Using PBEsol in GPAW 26.7.0 with local orbitals, we calculate the band gap of 13 crystals that contain germanium one at a time until we find one that reaches 1.958 eV within 0.200 eV. To steer the search we use the mean atomic mass, which is already known for every candidate, as shown in the table below.

```
candidate       structure  mean atomic mass (u)
NbGe2              P6_222                 79.39
TaGeSnC              P3m1                 96.08
In2SiGeO7              Cm                 40.21
HfSi2Ge2Sn3O16         C2                 41.33
Tl2Ge2Br3Cl3        P-4m2                 90.01
YAl2Ge2             P-3m1                 57.63
ZnGeN2             Pna2_1                 41.51
NbSi7Ge4C4           P3m1                 39.25
MgGeO3                R-3                 28.99
Si3Ge2SnN8             Pm                 32.88
Pt2SiGe              Pmma                122.72
SiGePbC                Pm                 79.98
SiGeO4                 Pc                 27.45
```

Earlier results for crystals that contain germanium show that those with a higher mean atomic mass mostly have a smaller band gap, and this guides our choice among the candidates.

For the first candidate, Si3Ge2SnN8, the band gap comes to 2.551 eV. As the last result is too high, we pick ZnGeN2, whose mean atomic mass of 41.51 u is higher, and find 1.869 eV. With this result inside the tolerance, we have found the crystal we were looking for.